### Adjusting the share of Na replaced by Cu to reach a set density in Na3CaYS4 (P-43m)

At which share of Na replaced by Cu does the density of Na3CaYS4 (P-43m) come to 3.16 g/cm³, within 0.07 g/cm³? This was determined from r2SCAN calculations performed in VASP 6.6.1. Runs are available at 0, 33.3, 66.7 and 100 % and at no other settings.

We began at 0 %, which yielded 2.21 g/cm³.

An extreme setting was used for the first run, and its value fell short of the target. The remaining candidates therefore all lay to one side of it. Moving to 66.7 % gave 3.18 g/cm³.

With this value inside the tolerance, the search was concluded.